The density of Sc2O3 (R-3c) is to be brought to 3.942 g/cm³, within 0.006 g/cm³. The required pressure is found by runs with PBE, done in SIESTA 5.4.2. Available settings: 0, 2, 4 and 6 GPa. No other settings can be run.

The first run is made at 0 GPa. It gives 3.856 g/cm³. 4 GPa is chosen next. The reason is that the current value is too low and pressure raises the density. The run at 4 GPa gives 3.942 g/cm³. This lies within the tolerance of the target. The search is finished after two runs.